Selecting by formation energy among crystals of space group Cm

Among 12 crystals of space group Cm, I wanted to find one with a formation energy of −0.4591 eV/atom, allowing 0.0500 eV/atom. Rather than calculating all of them, I computed the formation energy with AM05 in SIESTA for one candidate after another. The following table shows the mean atomic mass for each candidate, known in advance.

```
candidate    mean atomic mass (u)
In2AsP                         84
Mg2TiSiO6                      22
GeBi3                         175
Al2In3BAs6                     72
TaNb2CO2                       68
MgZn4HgO6                      49
TaNb2P2C                       73
Al2AsP                         40
Al2In3BN6                      41
Ga2AsP                         61
GaIn5Sb3As3                   103
Al2In3BP6                      50
```

Among crystals of space group Cm, a higher mean atomic mass has mostly gone together with a higher formation energy in earlier results, and I let this guide my choice.

1. For Al2In3BAs6, the first candidate, I obtain −0.1283 eV/atom.
2. The result is above the target. Moving to a lower mean atomic mass, I took Ga2AsP, at 61 u, which gives −0.3703 eV/atom.
3. From the last two results, a linear estimate gives a mean atomic mass of about 57 u for the target. The candidate left with the closest mean atomic mass is Al2In3BP6 (50 u), and it gives −0.1807 eV/atom.
4. Contrary to expectation, Al2In3BP6 moves the result away from the target. The mean atomic mass is thus only a partial guide, but I keep to the search. As the value is too high, I went on to Al2AsP, whose mean atomic mass of 40 u is lower. The calculation gives −0.4720 eV/atom.

This crystal is the one sought, and four runs were enough to find it.